**Tuning the volume per atom of GeSn2C (P-4m2) through the biaxial strain in the (001) plane**

The biaxial strain in the (001) plane is varied until the volume per atom of GeSn2C (P-4m2) lies within 0.050 Å³ of 21.520 Å³. The volume per atom is obtained with r2SCAN in GPAW. Only the settings -2, -1, 0, +1 and +2 % are available for calculation.

Run 1 is at 0 % and gives 21.776 Å³. The search has so far given a value that is too high. We used the fact that stretching a crystal usually gives it more volume to choose the next setting. That setting is -1 %. The result is 21.524 Å³. This is within the tolerance. The search is complete.